Using HSE06@PBE in GPAW, we search for the strain along [001] under uniaxial stress at which the band gap of AlHO2 (Pa-3) lies within 0.01 eV of 7.25 eV. Before these calculations, the structures were relaxed with r2SCAN, a different method. Runs are available only at 0, +0.8, +1.6 and +2.4 %, and no intermediate settings may be used.

A first calculation at 0 % yields 7.41 eV. The first run sat at the very edge of the available settings, and its value came out too high. That leaves only one direction in which to move, so the next run uses +1.6 %. The result is 7.25 eV. Since this is close enough to the target of 7.25 eV, no further runs are needed.